The question for this entry: at which biaxial strain in the (001) plane does the density of TiAlPt2 (P4/mmm) reach 13.34 g/cm³, within 0.02 g/cm³? We answer it with PBEsol calculations in the unnamed code. Runs are possible only at -3, -2, -1 and 0 %.

Starting point: 0 %, which gives 13.25 g/cm³. The current result is too low. It helps to recall that stretching a crystal usually lowers its density. Following that, we moved to -2 %, with a result of 13.46 g/cm³. The linear estimate from the two latest results is about -0.9 %. At -1 %, the nearest available setting, the result is 13.35 g/cm³. That meets the target of 13.34 g/cm³ within the tolerance, so no further runs are needed.